## Share of Sn replaced by Ge required for a target Debye temperature in Sn2SeS3 (R-3m)

Calculations with LDA, carried out in the unnamed plane-wave code, were used to determine the share of Sn replaced by Ge at which the Debye temperature of Sn2SeS3 (R-3m) equals 288 K within 2 K. The search is restricted to the computed settings, namely 0, 25, 50, 75 and 100 %.

The first run, at 0 %, gives 271 K. A value that is too low at the outermost setting leaves only one direction open. This was the outcome of the first run, and the search continued with 50 %, which gave 295 K. From the last two points, a linear estimate puts the target at roughly 35 %. The nearest setting is 25 %, where the result is 284 K. Between the adjacent settings 25 % and 50 % the result passes 288 K, but neither setting gives a value within the tolerance. The best available is 25 %, which gives 284 K. Interpolating linearly between the two suggests that the target would be reached near 34 %.